The aim is to find, among 10 crystals of space group P4/nmm, one with a density of 8.050 g/cm³, give or take 0.200 g/cm³. Candidates are calculated one by one with PBE in VASP. The table below gives the known mean atomic mass of each candidate.

```
candidate,mean atomic mass (u)
YFeBiO,92.43
LuN,94.49
CoIr,125.58
LaAgSO,73.71
AlFe2Co4Ge,55.88
LaAgPbSb,143.94
LaFeBiO,104.93
NiWGe,105.05
YMnAs2,73.42
ScFeBiO,81.44
```

Earlier results for crystals of space group P4/nmm show that those with a higher mean atomic mass mostly have a higher density, which helps guide the choice. Candidate one is LaAgPbSb, and it gives 8.672 g/cm³. That is too high, so a crystal with a lower mean atomic mass is next: CoIr, whose mean atomic mass is 125.58 u. It gives 16.248 g/cm³. Here the rule of thumb fails: CoIr lands further from the target. Mean atomic mass is clearly only part of the picture. The search continues. To bring the value down, we go to a lower mean atomic mass. The candidate AlFe2Co4Ge, at 55.88 u, gives 7.933 g/cm³. That is a match, which ends the search after three runs.